This section describes a search for the biaxial strain in the (0001) plane at which the calculated in-plane stress of TiCd2SnO6 (R3) equals -2.704 GPa within 0.500 GPa. All runs used PET-MAD-S 1.6 as implemented in UPET 0.3.1. Runs are available at -1.6, -0.8, +0.8 and +1.6 % and at no other settings.

Starting at -1.6 %, we obtain -5.470 GPa.

The current value is too low. As more stretching needs more tensile stress, the appropriate next setting is -0.8 %, and this yields -2.718 GPa. As this falls within the tolerance, the search stops, having taken two runs in total.